This search looks for the biaxial strain in the (0001) plane that brings the volume per atom of Li3N (P6/mmm) to 10.938 Å³, to within 0.020 Å³, using PBEsol calculations in Quantum ESPRESSO. The workflow accepts -1, -0.5, 0, +0.5 and +1 % as settings and no others.

The first run, at -0.5 %, gives 10.739 Å³. The current value is too low. Since stretching a crystal usually gives it more volume, the next run uses 0 %, which gives 10.842 Å³.

From the last two runs, a linear estimate places the target at about +0.47 %. At +0.5 %, the nearest setting available, the result is 10.946 Å³. That lies within the tolerance, which ends the search.